**Finding the biaxial strain in the (11-20) plane that gives NaO (P-62m) a chosen minimum direct gap**

This section finds the biaxial strain in the (11-20) plane at which NaO (P-62m) has a minimum direct gap of 2.428 eV, within 0.006 eV. The runs use RPBE+D3 in GPAW 26.7.0. The crystal structures had been relaxed with PBE before these calculations. Runs are available only at -2.4, -1.6, -0.8 and 0 %.

The first setting is 0 %. It gives 2.387 eV. The opening run used the extreme setting at one end. Its result was too low. So the search moves inward to -0.8 %. This gives 2.425 eV. That is within the tolerance, so no further run is needed.